## Target band gap among crystals of space group P6_3/mmc

Which of 12 crystals of space group P6_3/mmc has a band gap of 2.57 eV, to within 0.20 eV? Calculations with G0W0@PBE in VASP 6.6.1, one candidate at a time, answer this. For the structures, we used geometries relaxed with PBEsol.

The table below gives the mean atomic mass of each candidate, which is already known.

\begin{tabular}{lr}
\hline
candidate & mean atomic mass (u) \\
\hline
LiNbO2 & 32.96 \\
Na3P & 24.99 \\
LiAlC & 15.31 \\
ScGaO3 & 32.54 \\
KNbS2 & 49.03 \\
LiTaSe2 & 86.46 \\
LiTaTe2 & 110.77 \\
LiTaS2 & 63.00 \\
KO & 27.55 \\
TiO2 & 26.62 \\
Li3As & 23.94 \\
AlAuO2 & 63.99 \\
\hline
\end{tabular}

The choice is guided by earlier results for crystals of space group P6_3/mmc, in which candidates with a higher mean atomic mass mostly have a smaller band gap.

1. The first candidate is AlAuO2, and its band gap comes out as 1.74 eV.
2. Since the value is too low, a crystal with a lower mean atomic mass comes next. That is KNbS2, at 49.03 u, and it yields 1.26 eV.
3. With KNbS2, the result moves further from the target rather than closer, so the mean atomic mass alone cannot guide the search. We keep going. Since the value is too low, a crystal with a lower mean atomic mass comes next. That is KO, at 27.55 u, and it yields 5.10 eV.
4. The last two results, taken on a straight line, reach the target at a mean atomic mass of approximately 41.70 u. The candidate closest to this value is LiNbO2 (32.96 u), for which the result is 2.43 eV.

The result meets the target of 2.57 eV, so this is the crystal we wanted.